We sought the strain along [001] under uniaxial stress at which ZrZn2 (cubic Laves) had a mean nearest-neighbour distance of 2.720 Å, within 0.002 Å, and answered the question with PBEsol in the unnamed code. Calculations could be performed at -3, -2, -1 and 0 %, and at these settings alone.

A first run was made at -2 %. It gave 2.694 Å. The value obtained so far was too low. Since stretching a crystal usually moves its atoms apart, the next run used -1 %, which gave 2.708 Å. The last two runs, joined by a straight line, pointed to about -0.1 %. The next run was therefore made at 0 %, the nearest setting available, and gave 2.721 Å. It fell within the tolerance, so the search stopped at this point.